To find the pressure at which AlGaBN3 (P3m1) has a mean nearest-neighbour distance of 1.7124 Å, within 0.0010 Å, a series of PET-MAD-S 1.6 calculations was run in UPET 0.3.1. Runs can be performed at 0, 4, 8 and 12 GPa, and at no settings in between.

Starting from 0 GPa, the first result is 1.7285 Å.

At this point the result is too high. It is known that pressure usually brings the atoms closer together. This points the search toward 8 GPa, where the value is 1.7120 Å. This meets the target of 1.7124 Å within the tolerance, so the search stops after two runs.